At what strain along [001] under uniaxial stress does the volume per atom of InCuSe2 (P-4m2) reach 25.61 Å³, to within 0.01 Å³? This is answered with a series of PBE calculations in GPAW. No intermediate settings are available, as runs are limited to 0, +1, +2 and +3 %.

The search begins with a run at 0 %. The result is 25.42 Å³.

Because stretching a crystal usually gives it more volume and the current value is too low, the workflow selects +2 % as the next setting. It returns 25.55 Å³.

A straight line through the last two runs reaches the target at about +2.9 %. The nearest available setting is +3 %, which gives 25.61 Å³.

That is within the tolerance of the target value, and no further runs are needed.